The question addressed was at which share of Pd replaced by Rh the density of Pd (fcc) attains 11.78 g/cm³, within 0.03 g/cm³. It was answered by PBE calculations performed with SIESTA 5.4.2. No runs can be carried out except at 0, 25, 50, 75 and 100 %.

Initially, 50 % was used, and 11.89 g/cm³ was obtained.

With the value above the target and only one run available, a second point was required. At 0 %, 11.64 g/cm³ was obtained.

A straight line through the last two runs reaches the target at about 28 %. The nearest available setting, 25 %, was used next and gave 11.78 g/cm³.

This lies within the tolerance, and the search is ended.